Adjustment of strain along [001] under uniaxial stress to obtain a prescribed uniaxial stress for CoBiS3 (P4mm)

The target is a uniaxial stress of 0.7 GPa for CoBiS3 (P4mm), with an accepted deviation of 0.1 GPa. The required strain along [001] under uniaxial stress is found from a series of PBEsol calculations in VASP. Calculations can be performed only at -2, -1, +1 and +2 %.

The search is started at −1 %, where −0.2 GPa is found. So far the result is too low. It is known that more stretching needs more tensile stress. The search is therefore moved to +2 %, and 0.7 GPa is obtained. With this result inside the tolerance, the search is complete after two runs.